# Finding the thickness of a film with (0001) faces that gives Sc (hcp) a target surface energy

The task is to find the thickness of a film with (0001) faces that gives Sc (hcp) a surface energy of 1.401 J/m², to within 0.004 J/m². The runs use PBEsol in VASP. Calculations are available only at the following settings: 5.1, 7.6, 10.2 and 12.7 Å.

The first run, at 5.1 Å, gives 1.303 J/m². The opening run took the outermost setting and fell short of the target. This leaves a single direction open. Moving to 7.6 Å gives 1.371 J/m². The last step did not go far enough. At 10.2 Å the result is 1.391 J/m². The last step went the right way but not far enough, so 12.7 Å comes next. It gives 1.402 J/m². The search is complete, since the result now meets the target of 1.401 J/m² within the tolerance. It used four runs.